**Biaxial strain in the (11-20) plane as a control on the density of Zn2AsBr (P3m1)**

The aim is to find the biaxial strain in the (11-20) plane at which Zn2AsBr (P3m1) attains a density of 4.996 g/cm³, to within 0.020 g/cm³. Calculations with LDA in VASP 6.6.1 provide the answer. Only the settings -3, -1.5, 0, +1.5 and +3 % enter the calculations, so the answer must come from among them.

The first run, at +1.5 %, gives 4.913 g/cm³. The current result is too low, and stretching a crystal usually lowers its density. The next run therefore uses −1.5 % and yields 5.083 g/cm³. From the last two runs, a linear estimate gives about 0.0 %. The nearest setting we can use is 0 %, which yields 5.001 g/cm³. This meets the target of 4.996 g/cm³ within the tolerance, so no further runs are needed.